This search aims to find the strain along [001] under uniaxial stress at which BiClO (P4/nmm) attains a volume per atom of 18.574 Å³, to within 0.020 Å³, using PBE+D3(BJ) calculations in VASP. Because the runs could be performed only at -2, -1, 0, +1 and +2 %, the search for the wanted value is restricted to these settings.

We begin at 0 %, which yields 18.647 Å³.

The value so far was too high. Because stretching a crystal usually gives it more volume, the next run used -2 %, which gave 18.422 Å³.

Following a linear estimate of about -0.6 % from the last two runs, we take the closest available setting, -1 %, which gives 18.532 Å³.

Between -1 % and 0 %, two neighbouring settings, the result crosses 18.574 Å³, but neither value is close enough to count. The best available is -1 %, which gives 18.532 Å³. Interpolating linearly between the two suggests that the target would be met at about -0.6 %.